The task is to identify which of 11 crystals of space group P312 that contain oxygen has a bulk modulus of 144 GPa, within 2 GPa. The bulk modulus is calculated with MACE-MPA-0 in MACE 0.3.16, one candidate at a time.

The volume per atom of each candidate is known from earlier calculations and is listed below.

| candidate | volume per atom (Å³) |
|---|---|
| Zr6CO | 18.668 |
| AlGaCu2O4 | 10.872 |
| ScGaCu2O4 | 12.331 |
| CdCu2SnO4 | 14.553 |
| CaBiAsO6 | 13.618 |
| ScTiSO6 | 10.255 |
| InAg5PO6 | 13.226 |
| CaHfMoO6 | 13.830 |
| Hf6CO | 17.713 |
| YTiSO6 | 11.257 |
| Zr4Al2CO | 16.824 |

Earlier results for crystals of space group P312 that contain oxygen show that those with a larger volume per atom mostly have a lower bulk modulus. This guides the choice of candidates. CdCu2SnO4 is calculated first. Its bulk modulus is 102 GPa. As the result falls short of the target, the next candidate should have a smaller volume per atom. ScTiSO6, at 10.255 Å³, is chosen and yields 164 GPa. Drawing a straight line through the two most recent results, one expects the target at a volume per atom of roughly 11.641 Å³. Among those left, YTiSO6 (11.257 Å³) is nearest, and its result is 143 GPa. This crystal therefore meets the target of 144 GPa, and the search concludes after three runs.